This section determines the thickness of a film with (11-20) faces at which the density of states near the Fermi level of NbN (WC type) reaches 0.617 states/eV per atom, within 0.020 states/eV per atom. The question is answered by calculations with PBEsol in Quantum ESPRESSO. Calculations can be performed only at the following settings: 4.4, 5.9, 7.4 and 8.8 Å.

The first run, at 8.8 Å, gives 0.547 states/eV per atom.
The search began at the edge of the range of settings, where the computed value proved too low. All remaining candidates lie on a single side, and among them 7.4 Å is examined next, with a result of 0.549 states/eV per atom.
The last run approached the target but did not reach it. Continuing in the same direction, a calculation at 4.4 Å returns 0.893 states/eV per atom.
As the target falls between the results for 4.4 Å and 7.4 Å, the next calculation is performed at 5.9 Å, an intermediate setting. It returns 0.604 states/eV per atom.
This value lies within the tolerance, and the search concludes.